The strain along [100] under uniaxial stress required for GaAlAs2 (P-4m2) to have a uniaxial stress of -1.0 GPa, within a tolerance of 0.1 GPa, is found through a series of PET-OMAD-S+D3(BJ) calculations in UPET. Runs can be carried out at -1, -0.5, +0.5 and +1 %, and at no other setting.

At +0.5 %, the initial run gives 0.5 GPa. Physical reasoning fixes the next step. The present value is too high, and more stretching needs more tensile stress, so the search continues with -1 %, giving -1.0 GPa. This is within the tolerance, and the search ends after two runs.